MgCo6Si3Ge3 (P-6m2): biaxial strain in the (0001) plane needed for a given in-plane stress

At which biaxial strain in the (0001) plane does MgCo6Si3Ge3 (P-6m2) have an in-plane stress of 6.679 GPa? Tolerance 0.800 GPa. Runs use PET-OMat-S in UPET. We can compute at -2.4, -1.2, +1.2 and +2.4 % and at no other settings.

Run 1, at -2.4 %, gives -9.039 GPa. The result is too low. From physics, more stretching needs more tensile stress. So the search goes to -1.2 %. It gives -4.190 GPa. A line through the last two points hits the target near +1.5 %. Closest option is +1.2 %. Got 3.604 GPa. By a straight line through the last two points, the target lies at about +2.1 %. The run at +2.4 %, the closest setting available, gives 6.754 GPa. That is within the tolerance. We stop here.